On the biaxial strain in the (11-20) plane at which Al2SbAs (R3m) attains a prescribed volume per atom

At what biaxial strain in the (11-20) plane does the volume per atom of Al2SbAs (R3m) come to 26.45 Å³, within a tolerance of 0.06 Å³? This is settled by calculations at the PBE level in VASP. Calculations are, however, available only at -1, 0, +1 and +2 %, so the answer must be drawn from these settings alone.

Starting at 0 %, one obtains 26.82 Å³. -1 % is the setting taken next. The reasoning is straightforward: the value is at present too high, and stretching a crystal usually gives it more volume. At -1 % the calculation gives 26.45 Å³. As this is within the tolerance of the target, the search is complete, having required two runs in all.